This search looks for the strain along [0001] under uniaxial stress that gives ZnBeS2 (P3m1) a band gap of 4.21 eV, with a tolerance of 0.01 eV. All runs use G0W0@PBE in VASP. Structures used here come from an earlier relaxation with PBEsol. The available settings are limited to 0, +1, +2 and +3 %.

The first run, at 0 %, gives 4.37 eV. With the extreme setting, the first result was too high. The search therefore continued on the one remaining side with +1 %, which gave 4.32 eV.

A linear estimate from the last two results puts the target near +3.2 %. The closest setting is +3 %, which gives 4.21 eV. This is within the tolerance. The search ends after three runs.

The complete sequence of runs is given in the following table.

| strain (%) | band gap (eV) |
|---|---|
| 0 | 4.37 |
| 1 | 4.32 |
| 3 | 4.21 |